The aim here is to find the share of W replaced by Mo at which the lattice parameter c of WS3 (P4/ncc) comes to 11.318 Å, within 0.004 Å. Each step is an r2SCAN+D3(BJ) calculation run in VASP. Since calculations could be done at 0, 25, 50, 75 and 100 % only, the question must be answered among these values.

The first run, at 0 %, gives 11.377 Å. The first run used a setting at the end of the available range, and its result was too high. Only settings on one side therefore remain, and the next to try is 25 %, which gives 11.361 Å. Drawing a straight line through the last two results, we expect the target near 92 %. We therefore run at 100 %, the closest available setting, and obtain 11.298 Å. Fitting a straight line to the last two runs puts the target at about 76 %. We take 75 %, as close as we can get, and find 11.321 Å. Since this is within the tolerance of the target value, the search is complete after four runs.

Here, in the order they were made, are all the runs discussed above.

```
share replaced (%)	c (Å)
0	11.377
25	11.361
100	11.298
75	11.321
```